## Tuning the mean nearest-neighbour distance of GaSb (zinc blende) by biaxial strain in the (001) plane

For GaSb (zinc blende) we search for the biaxial strain in the (001) plane that gives a mean nearest-neighbour distance of 2.666 Å within 0.002 Å. Each run is an M06-SX calculation in VASP. Only -2, -1, 0, +1 and +2 % are available as settings for a run.

A first calculation at 0 % yields 2.647 Å.

The value so far is too low. Since stretching a crystal usually moves its atoms apart, the next setting to try is +2 %, which gives 2.666 Å. This is close enough to the target of 2.666 Å, and the search stops after two runs.